Target: band gap = 1.309 eV ± 0.100 eV. Candidates: 10 crystals that contain aluminium. Method: HSEsol in VASP 6.6.1, one candidate per run. The geometries were taken from a prior relaxation with PBEsol.

For every candidate the mean atomic mass is available in advance:

```
candidate    structure  mean atomic mass (u)
Al2AsP              Cm                 39.96
ZnAlInO4           R3m                 38.74
Al3Sb2N           P3m1                 56.41
La2ScAlO6       P4/mmm                 44.58
AlInP2             R3m                 50.94
Al2GaInN4           Pm                 36.82
Al3Ga2InAs6         Cm                 65.40
AlCu3Rh2O6        C2/m                 43.29
AlGa3P3N           R3m                 42.88
AlGa3Sb4            Cc                 90.40
```

In earlier results for crystals that contain aluminium, the band gap mostly falls as the mean atomic mass rises: a higher mean atomic mass goes with a smaller band gap. The candidates are chosen accordingly.

AlGa3P3N is calculated first. Its band gap is 0.763 eV. The value is below the target, which calls for a lower mean atomic mass. Al2GaInN4, at 36.82 u, gives 2.855 eV. A linear estimate gives about 41.30 u for the mean atomic mass required. Among the candidates not yet calculated, Al2AsP is closest at 39.96 u. Its result is 2.044 eV. No untried candidate has a mean atomic mass in the interval from 39.96 u to 42.88 u, which is where the results and the search rule put the wanted crystal. The search therefore stops here, after three runs. Of the crystals computed, AlGa3P3N came closest, with 0.763 eV.